# Dependence of the mean nearest-neighbour distance of Cr2AlC (P6_3/mmc) on the biaxial strain in the (0001) plane

At what biaxial strain in the (0001) plane does the mean nearest-neighbour distance of Cr2AlC (P6_3/mmc) come to 2.128 Å, within 0.001 Å? To find out, calculations were run with PBE in VASP 6.6.1. Calculations are available only at the settings -2, -1, 0, +1 and +2 %.

The search begins at +2 %, where the result is 2.149 Å.

At this stage the value was too high. It is known that stretching a crystal usually moves its atoms apart. The search therefore turned to +1 %, and the result was 2.143 Å.

The value moved toward the target without reaching it. Continuing in the same direction, a run at 0 % gives 2.136 Å.

A straight line through the last two runs reaches the target at about -1.1 %. The nearest available setting is -1 %, which gives 2.130 Å.

The last run came closer but fell short, so the setting is moved further, to -2 %. This gives 2.124 Å.

Between the neighbouring settings -2 % and -1 %, the result passes the target of 2.128 Å, but neither setting gives a value within the tolerance. The closest result, 2.130 Å, belongs to -1 %. A linear estimate between the two puts the target at about -1.3 %.